**Finding the pressure that gives SiGe (Cm) the wanted volume per atom**

Which pressure gives SiGe (Cm) a volume per atom of 22.747 Å³, within 0.050 Å³? Calculations with optB88-vdW in CP2K settle this. We pick the answer from 0, 1, 2 and 3 GPa, because those are the only settings we can run.

We start at 2 GPa and get 22.413 Å³. With the value too low, we turn to 1 GPa, because pressure lowers the volume per atom. This run gives 22.733 Å³. That is within the tolerance, so no further runs are needed.